The task is to find the biaxial strain in the (001) plane at which the density of Co9S8 (Fm-3m) reaches 5.97 g/cm³, within 0.01 g/cm³. We answer this with PBEsol calculations in VASP. Calculations are available only at the following settings: -2, -1, 0, +1 and +2 %.

We start at 0 % and obtain 5.83 g/cm³. So far the result is too low, and stretching a crystal usually lowers its density. The search therefore moves to -1 %, on the side that corrects this, and obtains 5.90 g/cm³. Fitting a straight line to the last two runs places the target at about -2.0 %. We take -2 %, the nearest available setting, which yields 5.97 g/cm³. With that, the target is reached within the tolerance and the workflow stops.